### Tuning the mean nearest-neighbour distance of GaIn3Se2S2 (P3m1) through the biaxial strain in the (0001) plane

Calculations with PET-OMat-S+D3(BJ) in UPET 0.3.1 are used to find the biaxial strain in the (0001) plane at which GaIn3Se2S2 (P3m1) has a mean nearest-neighbour distance of 2.523 Å, to within 0.002 Å. At settings other than -3.6, -2.4, -1.2 and 0 %, no runs could be done.

We start at -2.4 %, which gives 2.534 Å. Up to this point the value was too high. It is known that stretching a crystal usually moves its atoms apart, so the search moved to -3.6 % and obtained 2.524 Å. The difference from the target is within the tolerance, and the search was complete after two runs.